The question for GaSe (R3m) is which biaxial strain in the (0001) plane gives a mean nearest-neighbour distance of 2.472 Å within 0.001 Å. Runs with PBE+D3(BJ) in the unnamed code settle it. Runs are possible only at 0, +1, +2 and +3 %, so the answer is limited to these settings.

At 0 %, the first result is 2.459 Å. The value so far is too low. Since stretching a crystal usually moves its atoms apart, the next run moves to +1 %. It gives 2.466 Å. From the last two runs, a linear estimate gives +1.9 %. At +2 %, the closest available setting, the result is 2.472 Å. That meets the target of 2.472 Å within the tolerance. The search ends after three runs.